The pressure that gives Al6CoCu4Ru (P2/m) a chosen volume per atom

At which pressure does the volume per atom of Al6CoCu4Ru (P2/m) reach 13.254 Å³? A deviation of 0.030 Å³ is allowed. The runs use MACE-MPA-0 in MACE. The settings at which a calculation may be performed are restricted to 0, 1.5, 3, 4.5 and 6 GPa.

The first result is 13.793 Å³. It comes from the run at 0 GPa.
So far the result was too high. It is known that pressure lowers the volume per atom. That pointed to 1.5 GPa as the next setting. The run gave 13.642 Å³.
A straight line through the last two runs reaches the target at about 5.4 GPa. The nearest available setting is 6 GPa. It gives 13.246 Å³.
The target is met within the tolerance. That ends the search after three runs.